**Candidates among point defects in crystals that contain nitrogen for a required defect formation energy**

For 11 point defects in crystals that contain nitrogen, the defect formation energy is computed one by one with MACE-MPA-0+D3(BJ) using MACE, until a value of 3.42 eV within 0.30 eV is found. The outward shift of the neighbours of each candidate is known from earlier calculations and is listed in the following table.

```
candidate,crystal structure,defect,mean outward shift of neighbours (Å)
Al4GaIn7N12,P3m1,"Ga-on-In antisite (site 1 of 3), cell of 24 atoms",-0.2
ScAlGa2N4,P-42m,"Al vacancy, cell of 31 atoms",0.3
YN,P6_3/mmc,"Y vacancy, cell of 47 atoms",0.3
Al3InN4,P-43m,"Al-on-In antisite, cell of 32 atoms",-0.2
Si4GeSnN8,Pm,"N vacancy (site 7 of 8), cell of 27 atoms",0.0
YScAlInN4,P2/m,"Sc vacancy, cell of 31 atoms",0.1
Al5GaN6,Cm,"N vacancy (site 6 of 6), cell of 35 atoms",-0.1
Al3GaIn2N6,Cm,"Ga-on-In antisite (site 1 of 2), cell of 36 atoms",-0.2
AlB3P2N2,Cm,"P vacancy (3-fold site), cell of 31 atoms",-0.1
ZnH4SeN2,P2_1,"Zn-on-Se antisite, cell of 32 atoms",0.1
Sc3Al2N5,C2/m,"N vacancy (site 1 of 3), cell of 29 atoms",0.1
```

Earlier results for point defects in crystals that contain nitrogen show that a larger outward shift of the neighbours mostly goes with a higher defect formation energy. This is used to guide the choice of candidates. For the Ga-on-In antisite in Al4GaIn7N12, the first candidate, a defect formation energy of -1.24 eV is calculated. The value falls short of the target. Next, the N vacancy in Si4GeSnN8 is chosen for its larger outward shift of the neighbours (0.0 Å), and 1.18 eV is obtained. Too low a value calls for a larger outward shift of the neighbours, and the Zn-on-Se antisite in ZnH4SeN2, with 0.1 Å, is calculated next, yielding 3.14 eV. The search is ended here, since this crystal is the one sought. It was found after three runs.